**A worked search: the minimum direct gap of crystals of space group P3m1**

Which of 15 crystals of space group P3m1 had a minimum direct gap of 1.244 eV, within 0.200 eV? To find out, we calculated the minimum direct gap of one candidate at a time, using GLLB-SC in GPAW 26.7.0. Before these calculations, the crystal structures had been relaxed with PBE.

The table below lists the mean atomic mass of each candidate, which was already known before the search.

\begin{tabular}{lr}
\hline
candidate & mean atomic mass (u) \\
\hline
Al2GaInN4 & 37 \\
ZnBeO2 & 27 \\
HfSi5C6 & 33 \\
CdPbS2 & 96 \\
SiGe5 & 65 \\
YAl5N6 & 26 \\
GaInAsP & 73 \\
GaBP2 & 36 \\
MgZn2HgS4 & 60 \\
AlGaBN3 & 25 \\
ZnSiN2 & 30 \\
Mg3Te2Se & 68 \\
ScGaIn2N4 & 50 \\
Al2InSb3 & 89 \\
Si4SnC5 & 29 \\
\hline
\end{tabular}

We used a trend seen in earlier results for crystals of space group P3m1: those with a higher mean atomic mass mostly had a smaller minimum direct gap. This guided which candidate we picked.

The search started with ZnSiN2. The calculation gave 1.762 eV.

Since the value was too high, the next candidate needed a higher mean atomic mass. We took GaBP2 (36 u), which gave 1.369 eV.

This crystal met the target of 1.244 eV within the tolerance, so we stopped.